**Biaxial strain in the (100) plane and the density of AlCuGeSe4 (I-4)**

Calculations with PBEsol in GPAW were run to find the biaxial strain in the (100) plane that brings the density of AlCuGeSe4 (I-4) to 4.956 g/cm³, within 0.010 g/cm³. At present, runs can be set up at -2, -1, 0, +1 and +2 % only.

The search begins at 0 %, which gives 5.003 g/cm³. Because stretching a crystal usually lowers its density, a value that is too high calls for a move toward +2 %. The run there gives 4.906 g/cm³.

Drawing a straight line through the last two results puts the target near +1.0 %, so the next run is at +1 %. It gives 4.953 g/cm³. That is close enough to 4.956 g/cm³, so the search stops after three runs.